# Finding the biaxial strain in the (001) plane at which InBSb2 (P-4m2) reaches a set volume per atom

The question is at which biaxial strain in the (001) plane the volume per atom of InBSb2 (P-4m2) comes to 24.699 Å³, within 0.050 Å³. The runs use PET-OMAD-S in UPET. Runs are possible only at -2, -1, 0, +1 and +2 %.

Run 1 is at 0 %. It gives 25.218 Å³.

The value is too high. We know that stretching a crystal usually gives it more volume. So we move to -1 %. The result is 24.980 Å³.

From the last two runs, a straight line puts the target at about -2.2 %. At -2 %, the closest setting, the run gives 24.718 Å³.

The result is close enough to the target. No further run is needed.